Using VASP 6.6.1 with PBEsol, we search for the biaxial strain in the (0001) plane that brings the maximum zone-centre phonon frequency without LO shift of AlBN2 (P3m1) to 1017.86 cm⁻¹ within 0.30 cm⁻¹. Calculations are available only at -2, -1, 0, +1 and +2 %.

The first run, at 0 %, gives 1018.58 cm⁻¹. Too high, but the trend is not yet known. A second run at +1 % yields 1016.91 cm⁻¹. No setting meets the target of 1017.86 cm⁻¹. It lies between the results for the neighbours 0 % and +1 %, both outside tolerance. 0 % comes closest, at 1018.58 cm⁻¹, and a straight line between the two gives about +0.4 %.